Selection of crystals of space group C2/m by density of states near the Fermi level

The search seeks, among 8 crystals of space group C2/m, one with a density of states near the Fermi level of 0.41 states/eV per atom to within 0.02 states/eV per atom, calculating each candidate in turn with PBE in the unnamed plane-wave code. Structures had previously been relaxed with PBEsol.

Each candidate's mean atomic mass, known in advance, is given below.

```
candidate  mean atomic mass (u)
TaV2WC4                    64.3
TaNbV2C4                   53.0
TiTaV2C4                   47.3
TaV2MoC4                   53.4
Fe5Co2                     56.7
Fe5Pt2                     95.6
TaV2CrC4                   47.9
Fe5Ni2                     56.7
```

Candidates are selected according to a trend among crystals of space group C2/m: earlier results show that a higher mean atomic mass mostly goes with a higher density of states near the Fermi level.

The first candidate, TaV2MoC4, gives a density of states near the Fermi level of 0.46 states/eV per atom.

Too high, so the search turns to a lower mean atomic mass, choosing TaNbV2C4 (53.0 u), which gives 0.42 states/eV per atom.

This crystal is therefore the one sought, and the search ends.